## Finding a crystal with a given minimum optical phonon frequency among crystals that contain zinc

Exercise: which of 10 crystals that contain zinc has a minimum optical phonon frequency of 18.28 cm⁻¹, within 4.00 cm⁻¹? The minimum optical phonon frequency is calculated with MACE-MPA-0+D3(BJ) in MACE, one candidate at a time. Each candidate's volume per atom is known from earlier calculations and is shown in the table.

| candidate | structure | volume per atom (Å³) |
|---|---|---|
| Zn2TeSe | P3m1 | 25.578 |
| Mg3Zn2CdTe6 | P3m1 | 31.964 |
| Mg5Zn3Se8 | R3m | 19.355 |
| ZnSn3O4 | Pmm2 | 17.985 |
| MgZnSn2O6 | R3 | 11.548 |
| Mg4ZnO5 | C2/m | 9.441 |
| ZnCdHg2Te4 | Pmm2 | 33.434 |
| TiZnO3 | C2/m | 11.481 |
| Ba2ZnB2O6 | R-3m | 12.878 |
| ZnGeN2 | R3m | 11.846 |

Earlier results for crystals that contain zinc show that those with a larger volume per atom mostly have a lower minimum optical phonon frequency. We use this to choose the next candidate.

For Ba2ZnB2O6, the first candidate, we get 36.32 cm⁻¹. The value exceeds the target. Next is ZnSn3O4, with a larger volume per atom, namely 17.985 Å³. The calculation gives 61.92 cm⁻¹. For ZnSn3O4 the value moved the wrong way. The rule of thumb fails here. The volume per atom alone does not decide the result. We continue. We are too high. A crystal with a larger volume per atom should help. Zn2TeSe has 25.578 Å³ and gives 42.34 cm⁻¹. Too high. We move to a larger volume per atom and choose Mg3Zn2CdTe6 (31.964 Å³). This gives 18.60 cm⁻¹. This crystal meets the target of 18.28 cm⁻¹. We stop after four runs.